# A target density of states near the Fermi level among crystals that contain tantalum

The search covers 12 crystals that contain tantalum and stops at one whose density of states near the Fermi level is 0.280 states/eV per atom, within 0.020 states/eV per atom. Calculations use PBE in GPAW 26.7.0, one candidate per run. These calculations start from structures relaxed with another method, PBEsol. For all candidates, the mean atomic mass is known beforehand:

| candidate | structure | mean atomic mass (u) |
|---|---|---|
| TiTa2Si6 | C222 | 64.25 |
| ZrTaSiGe | Pmm2 | 93.22 |
| YTaB4 | Pmmm | 52.18 |
| TaAlRhRu | P4mm | 102.98 |
| TaNbC2 | P4/mmm | 74.47 |
| TaAlCoRu | P4mm | 91.98 |
| HfTaMoSi6 | P2 | 69.32 |
| Ta2VC3 | I4/mmm | 74.81 |
| Ta2MoC3 | P-3m1 | 82.31 |
| ZrTaN2 | P-3m1 | 75.05 |
| TaNbCo4 | F-43m | 84.93 |
| TaMoN2 | P3m1 | 76.23 |

In crystals that contain tantalum, the density of states near the Fermi level is mostly higher when the mean atomic mass is higher, as earlier results show. The search uses this trend to pick candidates.

Calculation of TiTa2Si6 comes first and gives 0.235 states/eV per atom. With the value too low, TaNbC2 follows, with a higher mean atomic mass of 74.47 u. It yields 0.337 states/eV per atom. From the last two results, a linear estimate puts the target at about 68.76 u in mean atomic mass. Among those left, HfTaMoSi6 is nearest at 69.32 u, and its result is 0.284 states/eV per atom. The result is close enough to the target, and the search stops at this crystal.